At which biaxial strain in the (001) plane does the mean nearest-neighbour distance of AgIrRu2 (Pmm2) come to 2.622 Å, within 0.001 Å? This is determined with PBEsol in VASP. Computations were restricted to -1, -0.5, 0, +0.5 and +1 %.

We start at 0 %, which gives 2.634 Å.

The result is too high. It is known that stretching a crystal usually moves its atoms apart, which points to -1 %. The run at -1 % gives 2.622 Å.

This is within tolerance of the target, and the search ends.